## Screening crystals of four elements for a given band gap

Which of the 10 crystals of four elements has a band gap of 3.558 eV, to within 0.100 eV? Calculations with LDA in CP2K answer this, taking one candidate at a time.

The mean atomic mass of each candidate is already known and is listed below.

| candidate | mean atomic mass (u) |
|---|---|
| AlGaIn2N4 (P-4m2) | 47.80 |
| MgHg2Te2S (Imm2) | 118.79 |
| Zn3HgSeS3 (P3m1) | 71.49 |
| LaYMgO4 (I4mm) | 45.16 |
| Ga6AsP2N3 (P3m1) | 49.77 |
| ScFeSb2O6 (R3m) | 44.03 |
| Mg2TiSiO6 (R3) | 22.06 |
| AlInSbAs (P3m1) | 84.62 |
| Zn2Hg2SeS3 (P3m1) | 88.39 |
| GaIn4SbAs4 (Imm2) | 95.05 |

Among crystals of four elements, a higher mean atomic mass has in earlier results mostly gone with a smaller band gap. The choice of candidates follows this rule. The first run, on Zn3HgSeS3, yields 0.738 eV. Since the value lies below the target, Mg2TiSiO6 is chosen for its lower mean atomic mass of 22.06 u. It yields 3.502 eV. The tolerance is met, and this crystal is the one looked for. The search took two runs.